Calculations with SevenNet-0 in SevenNet are used, one candidate at a time, to find which of 9 crystals that contain germanium reaches an elastic constant C11 of 279.6 GPa, allowing 8.0 GPa. Values of the formation energy from earlier calculations are available for all candidates and are shown below.

| candidate | formation energy (eV/atom) |
|---|---|
| Zn3GeO4 (P3m1) | −1.285 |
| Si3Ge3N8 (R3) | −0.543 |
| Co8Si3Ge5 (R3) | −0.374 |
| Co3Pt2Si3Ge2 (P3m1) | −0.077 |
| HfSi4Ge5 (I-4m2) | 0.127 |
| Mg2HfGeO6 (R3) | −2.662 |
| Sc2AgGeN4 (P-6m2) | −0.611 |
| Mn3CdGe2 (P6/mmm) | 0.003 |
| BaIn2AuGe (I4mm) | −0.500 |

Earlier results for crystals that contain germanium show that those with a higher formation energy mostly have a lower elastic constant C11, and this guides the choice of candidates. The search opens with Co3Pt2Si3Ge2, for which the result is 87.3 GPa. To bring the result up, a crystal with a lower formation energy is needed, and Zn3GeO4, with a formation energy of −1.285 eV/atom, gives 126.8 GPa. As the result is too low, the search moves to a lower formation energy and takes Mg2HfGeO6 (−2.662 eV/atom), which comes out at 280.9 GPa. With this the result falls inside the tolerance, which identifies the crystal that was looked for.